## Searching among crystals of space group C2/m for a given shear modulus

Using SevenNet-0 in SevenNet, we calculate the shear modulus of one candidate after another from 8 crystals of space group C2/m until one comes within 1 GPa of 70 GPa.

Previous calculations provide the volume per atom of each candidate, and the table below gathers them together.

| candidate | volume per atom (Å³) |
|---|---|
| HfGeO4 | 13.104 |
| Zn2CdGeSn2O8 | 13.391 |
| Nb2V2WMo | 16.277 |
| Ta5NbC6 | 11.296 |
| Co3NiIr2 | 12.162 |
| Co2CuRu | 12.016 |
| Ge4Te2SeS | 24.352 |
| LaGa2Ag3O6 | 14.583 |

Since earlier results for crystals of space group C2/m show the shear modulus mostly to be lower when the volume per atom is larger, the candidates are chosen with this in mind.

For the first candidate, Zn2CdGeSn2O8, the shear modulus comes out at 39 GPa. Since the value falls short of the target, the next candidate should have a smaller volume per atom. This is Ta5NbC6, at 11.296 Å³, which yields 129 GPa. Assuming a straight line through the last two results gives an estimated volume per atom of 12.669 Å³. Of the candidates still open, HfGeO4, with 13.104 Å³, is closest. It gives 41 GPa. From the last two results, a straight line suggests a volume per atom of about 12.508 Å³. The remaining candidate closest to this is Co3NiIr2 (12.162 Å³), giving 70 GPa. So Co3NiIr2 is the crystal sought, with a value of 70 GPa against 70 GPa, found after four runs in all.